Films with (010) faces: locating a target electron affinity

We seek, among 12 films with (010) faces, a crystal whose electron affinity is 2.3 eV to within 0.1 eV. Each candidate is calculated in turn using HSE06@PBE in GPAW 26.7.0. The crystal structures were relaxed beforehand with PBE. Earlier calculations give the following values of band gap for the candidates.

| candidate | crystal structure | film | band gap (eV) |
|---|---|---|---|
| Na3Ag2F5(010) | Immm | 7.3 Å | 3.4 |
| Ta2O5(010) | Cmmm | 6.6 Å | 3.7 |
| Cd3TeSeS(010) | Imm2 | 8.8 Å | 1.8 |
| ZnWO4(010) | P2/c | 17.5 Å | 4.8 |
| ZnCdHgS3(010) | Cm | 4.1 Å | 2.9 |
| NaAlO2(010) | Pna2_1 | 10.6 Å | 4.6 |
| AlGa5P6(010) | Cm | 5.8 Å | 1.2 |
| ZnSb(010) | Pbca | 11.7 Å | 0.8 |
| AlGa3AsP3(010) | Cm | 5.9 Å | 1.1 |
| Al3GaAs3P(010) | Cm | 10.0 Å | 1.5 |
| RbAlO2(010) | Pna2_1 | 4.0 Å | 3.8 |
| NaBiS2(010) | Fdd2 | 8.8 Å | 1.7 |

Among films with (010) faces, a larger band gap mostly goes with a smaller electron affinity, according to earlier results. The search uses this rule.

Start with Na3Ag2F5(010). The result is 3.2 eV. This result is too high. A crystal with a larger band gap is tried next. That is NaAlO2(010), with a band gap of 4.6 eV. It gives 2.4 eV. The condition is satisfied, and the search is complete after two runs.